Finding the share of V replaced by Nb that gives V3Ga (Pm-3n) a set volume per atom

At which share of V replaced by Nb does the volume per atom of V3Ga (Pm-3n) come to 17.6 Å³, within 0.2 Å³? We find out with SevenNet-0 in SevenNet. Only a fixed set of settings is available: 0, 16.7, 50 and 100 %.

We begin with 16.7 %. This gives 14.4 Å³. Too low. To find the direction we need a second point. At 50 % the result is 15.7 Å³. The linear estimate from the last two runs is about 99 %. The nearest setting we can use is 100 %. The result is 17.5 Å³. This meets the target of 17.6 Å³. The search ends.